Our goal is a formation energy of -1.880 eV/atom, within 0.100 eV/atom, among 15 crystals of space group Pnma. We run PBE+U in VASP on one candidate at a time. From earlier calculations we already know the volume per atom of every candidate. The values are collected here:

| candidate | volume per atom (Å³) |
|---|---|
| LiCoAsO4 | 11.3 |
| CaVFeO4 | 11.0 |
| EuMgGa | 26.6 |
| PrNiO3 | 11.7 |
| MnAsO4F | 13.1 |
| Gd3CuSi2 | 23.0 |
| EuInAu | 26.5 |
| TmNiO3 | 10.7 |
| EuY2Ni | 28.3 |
| SrYNiO4 | 12.8 |
| SrGd2O4 | 15.6 |
| Ba2CrO4 | 17.5 |
| HoVO3 | 11.6 |
| EuDy2O4 | 14.9 |
| KNa2VO3 | 15.8 |

For crystals of space group Pnma, earlier results suggest that the volume per atom and the formation energy rise together: a larger volume per atom mostly means a higher formation energy. The choice of candidate follows this rule.

1. Our first candidate, CaVFeO4, gives a formation energy of -2.511 eV/atom.
2. We are below the target. The next crystal, EuDy2O4, has a larger volume per atom (14.9 Å³) and gives -3.737 eV/atom.
3. The result for EuDy2O4 breaks the rule of thumb, a reminder that the volume per atom is not the only factor. The search continues. We are below the target. The next crystal, EuInAu, has a larger volume per atom (26.5 Å³) and gives -0.663 eV/atom.
4. Fitting a straight line to the last two results gives a volume per atom of about 21.9 Å³. The best match left is Gd3CuSi2 (23.0 Å³), which comes out at -0.629 eV/atom.
5. The result for Gd3CuSi2 breaks the rule of thumb, a reminder that the volume per atom is not the only factor. The search continues. Since the result is too high, the next candidate should have a smaller volume per atom. We take KNa2VO3 (15.8 Å³) and get -1.929 eV/atom.

Its value is close enough to -1.880 eV/atom, which makes it the crystal we wanted. The search took five runs.